For KScSn2O6 (P4/mmm), the pressure is varied until the band gap comes within 0.05 eV of 1.55 eV. All runs use PBEsol in SIESTA. Calculations can be run at 0, 4, 8 and 12 GPa and at no other settings.

At 0 GPa, the first result is 1.41 eV. An extreme setting was tried first. The value it gave was too low. Only one direction is left open. With 8 GPa, the value is 1.87 eV.

A linear estimate from the last two runs puts the target near 2.4 GPa. The run is made at 4 GPa, the closest available setting. The result is 1.65 eV. Between 0 GPa and 4 GPa there is no further setting. The target of 1.55 eV lies between their two results. Each misses it by more than the tolerance. The closer is 4 GPa, giving 1.65 eV. A linear estimate places the target near 2.3 GPa.